How I picked one of the crystals of space group P4mm for its minimum direct gap

Here the goal is a minimum direct gap of 3.576 eV, to within 0.100 eV, among 13 crystals of space group P4mm. I did the calculations one by one with GLLB-SC in GPAW. The crystal structures come from a prior rev-vdW-DF2 relaxation. For each candidate I already had the mean atomic mass, shown in this table.

```
candidate  mean atomic mass (u)
PbZrO3                    69.28
CaSnI2F2                  75.10
SnPbSe2                  120.96
SnPb3O4                  100.54
SnPbO3                    74.78
ZnSnO2                    54.02
SnPb3S4                  108.57
ZnPbO2                    76.14
CaSnO2                    47.70
SnPb3Se4                 132.02
MgSnO2                    43.75
CdPbO2                    87.90
GeSnO2                    55.83
```

Earlier results for crystals of space group P4mm suggest that the minimum direct gap is mostly smaller when the mean atomic mass is higher. That guided my choice.

I started with SnPb3O4, which gives 3.216 eV. That is too low. The next candidate has a lower mean atomic mass. It is CdPbO2, at 87.90 u, and it gives 3.610 eV. This crystal is the one I was searching for.